This protocol describes a search through 13 molybdenum vacancies for a defect formation energy of 3.25 eV, within 0.20 eV. The candidates are calculated one by one with the unnamed plane-wave code at the PBEsol level.

Previous calculations provide the outward shift of the neighbours of all candidates, and we summarise them in the table that follows.

```
candidate	crystal structure	defect	mean outward shift of neighbours (Å)
Ti2MoSi6	C222	Mo vacancy, cell of 35 atoms	-0.05
HfMoN2	P-6m2	Mo vacancy, cell of 31 atoms	0.20
TaMo	Cmmm	Mo vacancy, cell of 31 atoms	-0.04
Ta4WMo5	P4/mmm	Mo vacancy (site 1 of 3), cell of 39 atoms	-0.02
MoO3	P2_1/c	Mo vacancy (site 1 of 2), cell of 31 atoms	-0.50
RuMo2N3	Cmc2_1	Mo vacancy (site 2 of 2), cell of 35 atoms	-0.02
TiMo	Cmmm	Mo vacancy, cell of 31 atoms	-0.02
WMoN2	P3m1	Mo vacancy, cell of 35 atoms	0.05
WMoSe4	–	Mo vacancy, sheet, cell of 35 atoms	-0.04
WMo	C2/m	Mo vacancy (next to 4 Mo and 4 W), cell of 23 atoms	-0.01
W2Mo	CdI2 type	Mo vacancy, cell of 26 atoms	-0.01
Al2WMo5	P-4m2	Mo vacancy (site 1 of 2), cell of 31 atoms	-0.01
ZrHfWMo3	R3m	Mo vacancy, cell of 23 atoms	-0.11
```

For molybdenum vacancies, earlier results indicate that the defect formation energy is mostly lower when the outward shift of the neighbours is larger. The next candidate is chosen with this in mind.

1. Run 1: the Mo vacancy in ZrHfWMo3, which gives 3.64 eV.
2. Since we are above the target, we move to a larger outward shift of the neighbours. The Mo vacancy in Ti2MoSi6, at -0.05 Å, gives 4.10 eV.
3. The result for the Mo vacancy in Ti2MoSi6 moved away from the target, against the rule of thumb. So the outward shift of the neighbours is not all that counts. We continue the search. We are above the target and go to a larger outward shift of the neighbours: the calculation for the Mo vacancy in WMo, with an outward shift of the neighbours of -0.01 Å, yields 3.36 eV.

Hence this crystal is the one we set out to find, and the search ends.